**Setting the formation energy of Si3N4 (P6_3/m) by share of Si replaced by Ge**

For Si3N4 (P6_3/m), we look for the share of Si replaced by Ge that brings the formation energy to −0.7714 eV/atom, to within 0.0600 eV/atom, using revPBE+D3(BJ) calculations in CP2K. For this, the options are 0, 33.3, 50, 83.3 and 100 %, with nothing outside that list.

The first run, at 50 %, gives −0.6080 eV/atom. Since the result is above the target and one run cannot show the way, the next run is at 0 %. It comes out at −1.1760 eV/atom. The last two runs, joined by a straight line, suggest about 36 %. At 33.3 %, the nearest setting on offer, the result is −0.7991 eV/atom. This result is within tolerance, and the search is done.